# Matching a required band gap within a set of crystals that contain arsenic

Among 9 crystals that contain arsenic, I look for a band gap of 0.82 eV within 0.03 eV. Each candidate is calculated in turn with PW91 in Elk. The geometries come from an earlier relaxation with PBEsol, not from the method used for the properties. Below, the candidates are listed with their mean atomic mass, which is already known.

```
candidate         mean atomic mass (u)
LaRu4As12 (Im-3)                  84.8
Pt2SbAs (P-6m2)                  146.7
In3SbAsP (P3m1)                   95.4
B2SbAs (P3m1)                     54.6
CaCd2As2 (P-3m1)                  82.9
NbAs (I4_1md)                     83.9
Al3As2P (P3m1)                    43.6
GaAs (wurtzite)                   72.3
Ag4AsF (R-3m)                     87.6
```

I guide the selection by a trend seen in earlier results for crystals that contain arsenic: a higher mean atomic mass mostly comes with a smaller band gap.

For the first candidate, NbAs, the calculation gives 0.00 eV. The result falls short of the target. I therefore choose Al3As2P, whose mean atomic mass is lower at 43.6 u, and obtain 1.40 eV. Following a straight line through the last two results, the target should lie near a mean atomic mass of 60.3 u. The closest remaining candidate, B2SbAs (P3m1) at 54.6 u, gives 0.60 eV. I conclude the search after three runs without finding the wanted crystal. The search rule, together with the computed values, places the required mean atomic mass between 43.6 u and 54.6 u, and none of the candidates not yet tried lies there. Of all results, the value for B2SbAs (P3m1), 0.60 eV, came closest.